# The density of KOs2S6 (Fd-3m) as a function of pressure: locating the target

The question for KOs2S6 (Fd-3m) is at which pressure its density reaches 4.867 g/cm³, within 0.040 g/cm³. We are answering it with PBE calculations in Quantum ESPRESSO. Only 0, 2, 4 and 8 GPa are open to us as settings for the runs.

Starting from 0 GPa, we get 4.691 g/cm³. So far the result is too low. Since pressure raises the density, we moved to 2 GPa next, and that gave 4.894 g/cm³. This meets the target of 4.867 g/cm³ within the tolerance, and the search is finished.